The target is a volume per atom of 22.262 Å³ for Si3Ge (Fmm2), with a tolerance of 0.020 Å³. The setting to be varied is the strain along [100] under uniaxial stress. All runs use r2SCAN in GPAW. Calculations are available only at the following settings: -1, 0, +1 and +2 %.

We begin at +1 %. The result is 22.125 Å³.

The current value is too low. We recall that stretching a crystal usually gives it more volume. This points to +2 % as the next setting, and the calculation gives 22.251 Å³. This lies within the tolerance of the target, so the search ends.